Among 11 crystals of three elements, the one sought has a bulk modulus of 201 GPa, allowing 5 GPa. Its bulk modulus is obtained candidate by candidate with PBEsol in the unnamed code. The table lists the shortest interatomic distance for each candidate, known from earlier calculations.

```
candidate	shortest distance (Å)
Hf2SnC (P6_3/mmc)	2.263
CsPbF3 (cubic perovskite)	2.407
SrVO3 (cubic perovskite)	1.905
HfSiO4 (I4_1/amd)	1.630
KNiF3 (cubic perovskite)	2.001
LaWN3 (P4mm)	1.830
TaO2F (P4_2/mmc)	1.927
SrZrO3 (P4mm)	2.004
PbTiO3 (cubic perovskite)	1.960
Ti2GeC (P6_3/mmc)	2.104
Ti3InN (Pm-3m)	2.075
```

For crystals of three elements, earlier results show that the bulk modulus is mostly lower where the shortest interatomic distance is larger. This rule guides which candidate comes next. The search opens with Ti3InN, whose bulk modulus comes out as 168 GPa. The value is below the target. A candidate with a smaller shortest interatomic distance, PbTiO3 at 1.960 Å, gives 190 GPa. Linear estimate: a shortest interatomic distance near 1.902 Å. The closest remaining candidate is SrVO3, at 1.905 Å, with a result of 200 GPa. Here the crystal that was looked for is found, and no further candidates are needed.